One candidate at a time, the minimum direct gap of 11 crystals with the zinc-blende structure is calculated with RPBE in Elk 10.4.9 until one comes to 0.80 eV, within 0.10 eV. Structure relaxation was done separately, with PBEsol, before these calculations. Known values of mean atomic mass for the candidates:

| candidate | mean atomic mass (u) |
|---|---|
| GaP | 50.35 |
| GaN | 41.87 |
| ZnSe | 72.18 |
| SiC | 20.05 |
| AlSb | 74.37 |
| AlN | 20.49 |
| MgSe | 51.64 |
| BaS | 84.70 |
| BN | 12.41 |
| InP | 72.90 |
| CdTe | 120.00 |

The choice follows a trend seen in earlier results for crystals with the zinc-blende structure: where the mean atomic mass is higher, the minimum direct gap is mostly smaller.

Starting with GaP gives a minimum direct gap of 2.03 eV. The result exceeds the target. Next is a crystal with a higher mean atomic mass, ZnSe (72.18 u), which gives 1.51 eV. The value is above the target, so AlSb comes next. Its mean atomic mass, 74.37 u, is higher, and its result is 1.60 eV. Contrary to the rule of thumb, AlSb is further from the target than the previous candidate. The mean atomic mass is not the only factor. Since the value is above the target, a candidate with a higher mean atomic mass follows: BaS, at 84.70 u. Result: 3.65 eV. BaS does not follow the rule of thumb: its result moved away from the target. Other factors besides mean atomic mass play a part. To bring the value down, CdTe is taken next, with a higher mean atomic mass of 120.00 u. It gives 0.90 eV. It matches the target of 0.80 eV. Search complete after five runs.